Which of 13 crystals that contain indium has a band gap of 2.512 eV, within 0.080 eV? The band gap is computed one candidate at a time with HSE06 in VASP 6.6.1. The structures were relaxed with LDA beforehand. Known mean atomic mass of each candidate:

| candidate | structure | mean atomic mass (u) |
|---|---|---|
| Al2InSb2As | I-4m2 | 81.2 |
| Sc5InN6 | P-3m1 | 35.3 |
| Ga3In2BSb6 | P3m1 | 98.3 |
| In2AsP | P-4m2 | 83.9 |
| ScInCu2O4 | P-3m1 | 43.9 |
| Sc2AlInN4 | P2/m | 36.0 |
| InAgAsI | R3m | 106.1 |
| Y3InN4 | Pm-3m | 54.7 |
| InCuO2 | P6_3/mmc | 52.6 |
| GaIn3Sb4 | P-43m | 112.7 |
| Sc2InN3 | P3m1 | 41.1 |
| Li5InTeN2 | P4/mmm | 33.9 |
| AlInCu2O4 | C2/m | 41.6 |

Among crystals that contain indium, those with a higher mean atomic mass have mostly had a smaller band gap in earlier results. That guides which candidate to try.

First up: In2AsP, giving 1.151 eV.

Too low. A lower mean atomic mass should help, so the next candidate is Sc2InN3, with a mean atomic mass of 41.1 u. It gives 2.886 eV.

By a linear estimate the target needs a mean atomic mass of about 50.3 u. I ran InCuO2 (52.6 u), the nearest remaining, and got 1.919 eV.

A linear estimate from the last two points gives a mean atomic mass of about 45.5 u. ScInCu2O4 (43.9 u) is nearest and gives 2.246 eV.

Fell short. Next, AlInCu2O4, whose mean atomic mass is lower at 41.6 u, gives 2.461 eV.

This crystal fits, so the search stops.